**Candidates among crystals of two elements for a specified volume per atom**

This brief looks among 16 crystals of two elements for one with a volume per atom of 14.50 Å³, with a tolerance of 0.60 Å³. Runs use SevenNet-0+D3(BJ) in SevenNet, one candidate at a time.

Each candidate's mean atomic mass is known in advance. The table gives it.

| candidate | structure | mean atomic mass (u) |
|---|---|---|
| LiCl | rock salt | 21.20 |
| GaN | rock salt | 41.87 |
| Nb2O5 | Cmmm | 37.97 |
| ZnSe | P6_3mc | 72.18 |
| HgBr | I4/mmm | 140.25 |
| SnS2 | CdI2 type | 60.94 |
| HfS3 | P2_1/m | 68.67 |
| SiSe2 | CdI2 type | 62.01 |
| Si3N4 | P6_3/m | 20.04 |
| WS2 | R3m | 82.65 |
| GaSe | P6_3mc | 74.35 |
| CaC2 | I4/mmm | 21.37 |
| HgS | zinc blende | 116.33 |
| SrH2 | fluorite | 29.88 |
| TiO2 | P6_222 | 26.62 |
| CuCl2 | C2/m | 44.82 |

Earlier results for crystals of two elements show that those with a higher mean atomic mass mostly have a larger volume per atom. I use this to guide the choice. I start with HfS3, which gives 19.50 Å³. That is too high, so I turn to a crystal with a lower mean atomic mass: Nb2O5, at 37.97 u. It gives 14.27 Å³. This crystal fits the requirement. Search complete.